The task is to determine the biaxial strain in the (001) plane that brings the maximum zone-centre phonon frequency without LO shift of CdSiAs2 (I-42d) to 384.6 cm⁻¹ ± 0.4 cm⁻¹, by calculations with PET-OMat-S+D3(BJ) in UPET 0.3.1. Calculations are available only at 0, +1.5, +3 and +4.5 %.

A first calculation at 0 % yields 387.0 cm⁻¹.

A value too high at the extreme setting leaves settings on one side only. Of these, +3 % comes next. Its result is 381.0 cm⁻¹.

By a linear estimate from the two most recent runs, the target lies at about +1.2 %. At +1.5 %, the nearest available setting, the result is 384.4 cm⁻¹.

The target was 384.6 cm⁻¹. This result is within the tolerance, so no further run is needed.